### Screening crystals of space group I-4m2 that contain arsenic by elastic constant C11

We are looking among 12 crystals of space group I-4m2 that contain arsenic for one with an elastic constant C11 of 106.7 GPa, give or take 2.0 GPa. Candidates are calculated one by one with PET-OMAD-S+D3(BJ) in UPET. For each candidate, the volume per atom from earlier calculations is listed below.

| candidate | volume per atom (Å³) |
|---|---|
| Al2InSb2As | 27.6 |
| In5SbAs2P2 | 27.4 |
| Al2BSb2As | 22.4 |
| Al2BSbAs2 | 20.8 |
| Al5As2P3 | 20.8 |
| Ga4InSb3As2 | 26.3 |
| RbMg2AsSe | 30.7 |
| Al2GaSb2As | 25.9 |
| AlGa2As2N | 17.9 |
| Al5SbAs2P2 | 22.3 |
| Al2InSbAs2 | 25.8 |
| Al2GaSbAs2 | 24.1 |

Among crystals of space group I-4m2 that contain arsenic, those with a larger volume per atom mostly have a lower elastic constant C11, judging by earlier results. That shapes which candidate we try. Starting with Al2BSbAs2, we get an elastic constant C11 of 111.3 GPa. Since the value is too high, we try Al5SbAs2P2, which has a larger volume per atom of 22.3 Å³. Result: 122.7 GPa. The result for Al5SbAs2P2 goes the opposite way from what the rule of thumb suggests. Clearly more than volume per atom is at play here. We keep going. Since the value is too high, we try Al2GaSbAs2, which has a larger volume per atom of 24.1 Å³. Result: 111.8 GPa. From the last two runs, a linear estimate suggests a volume per atom near 24.9 Å³. Al2InSbAs2 is closest among the rest at 25.8 Å³, and it comes out at 107.3 GPa. So this is the one, and the search ends here.